Problem: for NbMoTe2Se2 (single layer), which biaxial strain in its plane brings the film height to 3.821 Å within 0.008 Å? Each trial is a MACE-MPA-0 calculation in MACE 0.3.16. The available settings are limited to -3, -1.5, 0, +1.5 and +3 %.

The first run, at -1.5 %, gives 3.958 Å. One run above the target fixes no direction, so a second is made at -3 %, giving 3.988 Å. Moving this way made things worse. A run at 0 %, on the other side, gives 3.920 Å. A straight line through the last two runs reaches the target at about +4.4 %. The nearest available setting is +3 %, which gives 3.823 Å. This lies within the tolerance, so the search ends after four runs.